The aim is to find the pressure at which In8As7P (I-42m) has a volume per atom of 27.7 Å³, within 0.1 Å³. The runs were made with PBEsol in VASP. Only the settings 0, 0.5, 1 and 2 GPa are available for runs.

The result of the first run, at 0 GPa, is 27.9 Å³. Here the value is too high, and pressure lowers the volume per atom. This points to 1 GPa as the next setting, which yields 27.4 Å³. Following a straight line through the last two runs, the target lies near 0.40 GPa. The next run uses 0.5 GPa, the nearest setting, and gives 27.6 Å³. This meets the target of 27.7 Å³ within the tolerance, and no further runs are needed.